## Screening crystals that contain sulfur by band gap

The task is to find, among 10 crystals that contain sulfur, the one with a band gap of 2.73 eV within 0.07 eV. Calculations with vdW-DF2 in SIESTA treat the candidates one by one. The table below gives the known mean atomic mass for all candidates.

```
candidate,mean atomic mass (u)
CaWS4 (I4_1/a),59
K2S (antifluorite),37
Zn3HgSe2S2 (P3m1),77
MgZn3Se2S2 (P3m1),55
Cd2SeS (R3m),84
Zn3CdSe2S2 (P3m1),66
K5NaS3 (P-62m),35
CS2 (rutile),25
K7LiS4 (P-43m),34
SrWS4 (I4_1/a),67
```

In earlier results for crystals that contain sulfur, the band gap is mostly smaller when the mean atomic mass is higher. The candidates are chosen with this in mind.

1. A calculation for K7LiS4, the first candidate, gives a band gap of 2.03 eV.
2. The result falls short of the target. The search moves to a lower mean atomic mass and takes CS2 (25 u), which gives 2.69 eV.

With this match, the search concludes after two runs.